For Ti (hcp), we search for the pressure that brings the Fermi velocity to 2.744 ×10⁵ m/s. A result within 0.006 ×10⁵ m/s counts as a match. The method is PBE, and the program is FLEUR. The relaxation of the structures was done beforehand, with PBEsol. The runs are limited to 0, 5, 10 and 15 GPa.

The first result, at 5 GPa, is 2.711 ×10⁵ m/s. The result is too low. One run is not enough to show the direction. So we also run at 0 GPa, which gives 2.661 ×10⁵ m/s. From the last two runs, a straight line puts the target near 8.3 GPa. We use 10 GPa, which is nearest. This gives 2.748 ×10⁵ m/s. So the target of 2.744 ×10⁵ m/s is met within the tolerance. It took three runs.

The table below lists all runs in the order they were made.

| pressure (GPa) | mean Fermi velocity (×10⁵ m/s) |
|---|---|
| 5 | 2.711 |
| 0 | 2.661 |
| 10 | 2.748 |